Among 12 crystals of three elements, one is sought whose longitudinal speed of sound lies within 0.10 km/s of 5.86 km/s. Candidates are calculated one after the other, using PET-OMat-S in UPET. Each candidate is listed below with its mean atomic mass, which is already known.

| candidate | mean atomic mass (u) |
|---|---|
| NbCoSi2 (P4/mmm) | 52.0 |
| Ge4SeS3 (Pm-3m) | 58.2 |
| Al5CoRh4 (P4/m) | 60.5 |
| Al2CuRu (P4/mmm) | 54.6 |
| In2AuSb3 (Cc) | 132.0 |
| Pb4Se3S5 (Cm) | 102.2 |
| Ta3NbAl8 (P3m1) | 71.0 |
| Fe5Ni2Pt3 (P4/mmm) | 98.2 |
| Mg2PtSn (P6_3/mmc) | 90.6 |
| ZnGeP2 (I-42d) | 50.0 |
| Co3Ni2Ru (Pmmm) | 65.9 |
| Ga4SbAs3 (Pmm2) | 78.2 |

For crystals of three elements, the longitudinal speed of sound mostly falls as the mean atomic mass rises. Earlier results show this. The choice of the next candidate follows it. The first candidate is Fe5Ni2Pt3. Its longitudinal speed of sound comes out at 4.94 km/s. Too low. Ta3NbAl8 is chosen next for its lower mean atomic mass of 71.0 u. The result is 5.69 km/s. The last two points, joined by a straight line, reach the target near a mean atomic mass of 64.8 u. Co3Ni2Ru is the nearest candidate left (65.9 u). It gives 5.73 km/s. Below the target. The search turns to Ge4SeS3, whose mean atomic mass is 58.2 u, a lower value. Its result is 4.65 km/s. Ge4SeS3 did not behave as the rule of thumb expects. Its result went further from the target. So the mean atomic mass alone does not decide. Since the value was below the target, we chose a crystal with a lower mean atomic mass. The choice was ZnGeP2, at 50.0 u, which gave 5.90 km/s. The crystal meets the target. No further candidates are needed.